The aim is to find which of 13 crystals that contain carbon has a volume per atom of 12.663 Å³, to within 0.400 Å³. The volume per atom is calculated for one candidate at a time with rev-vdW-DF2 in Quantum ESPRESSO 7.5.

Each candidate's mean atomic mass is available beforehand and is given in the table.

| candidate | structure | mean atomic mass (u) |
|---|---|---|
| GeSn4C3 | P3m1 | 72.94 |
| BaCSNCl | P2_1/m | 46.17 |
| GePbC2 | R3m | 75.96 |
| LaC2 | I4/mmm | 54.31 |
| SiC | P6_3/mmc | 20.05 |
| MgC2 | rutile | 16.11 |
| TiPbCO | P3m1 | 70.77 |
| Si2SnC | R3m | 46.72 |
| Si5GeC4 | P3m1 | 26.11 |
| TiBeTeC | R3m | 49.12 |
| Ti4Te3SeC2 | Amm2 | 67.73 |
| ZrPbCO | P3m1 | 81.61 |
| GeSnPbC | R3m | 102.64 |

Earlier results for crystals that contain carbon show that those with a higher mean atomic mass mostly have a larger volume per atom, which guides the choice of candidate.

The first candidate is GeSnPbC, with a volume per atom of 24.155 Å³.

As the result is too high, the search moves to a lower mean atomic mass, choosing Si5GeC4 (26.11 u). This gives 12.588 Å³.

That matches the target of 12.663 Å³, and the search stops after two runs.